Using HSE06@PBE in GPAW 26.7.0, we calculate the ionisation energy of 11 films that contain tellurium one by one until one reaches 5.58 eV within 0.05 eV. The structures come from a prior relaxation with LDA. The following table collects the band gap of the candidates, taken from earlier calculations.

```
candidate        crystal structure                     film  band gap (eV)
ZnHg2Te2S(010)                   –   13 Å, S at the surface            0.9
GeSnTe2(010)                    Cm                    8.5 Å            0.8
ZnHg2Te3(010)                    –  13 Å, Te at the surface            1.4
AgInTe2(110)                 I-42d                    9.0 Å            1.8
MgCdTe2(11-20)                P3m1                    4.5 Å            3.4
ZnTe(110)              zinc blende                    8.5 Å            2.7
MgSnTeS(11-20)                 R3m                   18.3 Å            0.8
Pb3TeSeS(11-20)               P3m1                    4.3 Å            2.0
CdTe(10-10)               wurtzite                   11.8 Å            2.0
AlAgTe2(110)                 I-42d                    6.6 Å            1.2
Ga2Te3(010)                     Cc                   14.2 Å            1.0
```

Earlier results for films that contain tellurium show that those with a larger band gap mostly have a higher ionisation energy. This guides the choice of candidates.

1. We begin with GeSnTe2(010), which gives 4.58 eV.
2. The value falls short, so we move to Pb3TeSeS(11-20), with a larger band gap of 2.0 eV. It returns 5.07 eV.
3. A linear estimate from the last two results suggests a band gap of about 3.2 eV. Among those left, MgCdTe2(11-20) is closest with 3.4 eV. Its result is 6.24 eV.
4. From a linear estimate, the target lies at a band gap of about 2.6 eV. Among the candidates left, ZnTe(110) is closest with 2.7 eV, giving 5.59 eV.

With this result the search finds its crystal and stops after four runs.